### Determination of the biaxial strain in the (001) plane required for a target mean nearest-neighbour distance in C (diamond)

Calculations at the PBEsol level with VASP 6.6.1 were used to find the biaxial strain in the (001) plane for which the mean nearest-neighbour distance of C (diamond) equals 1.5360 Å to within 0.0020 Å. Only the settings -2.4, -1.2, 0, +1.2 and +2.4 % could be sampled in the calculations.

A value of 1.5401 Å resulted from the initial run at 0 %.

The value obtained so far was too high. Since stretching a crystal usually moves its atoms apart, the search moved to -1.2 %, which gave 1.5295 Å.

Although the target of 1.5360 Å is bracketed by the results for the neighbouring settings -1.2 % and 0 %, both deviate from it by more than the tolerance. The best agreement is found for 0 %, with 1.5401 Å. By linear interpolation, the target would be reached at roughly -0.5 %.